Among 10 crystals of space group R-3m, I look for a formation energy of −0.37 eV/atom within 0.06 eV/atom. Each candidate is calculated in turn with PBE in Quantum ESPRESSO. The following table lists the mean atomic mass of all candidates, which is known beforehand.

| candidate | mean atomic mass (u) |
|---|---|
| Zr3HfNi7Ge6 | 76.40 |
| Sn4BiSb3O14 | 57.87 |
| ZnNi | 62.04 |
| CsKF2 | 52.50 |
| Li4AgCl5 | 31.29 |
| AlAgTe2 | 97.51 |
| Co4NiSi10 | 38.35 |
| HgPb3S4 | 118.80 |
| Zr4MoN5 | 53.09 |
| Li2TaCo3O8 | 35.69 |

In earlier results for crystals of space group R-3m, candidates with a higher mean atomic mass mostly showed a higher formation energy. I choose the next candidate accordingly.

The first candidate is Co4NiSi10, for which I obtain −0.44 eV/atom.

The value lies below the target, so I select CsKF2, with a higher mean atomic mass of 52.50 u. I find −2.66 eV/atom.

Contrary to the rule of thumb, CsKF2 lies further from the target, which shows that the mean atomic mass alone does not decide the outcome. With the result below the target, I move to HgPb3S4, whose mean atomic mass of 118.80 u is higher. The calculation gives −0.40 eV/atom.

This crystal matches the target of −0.37 eV/atom within the tolerance, so it is the one I was looking for. The search took three runs.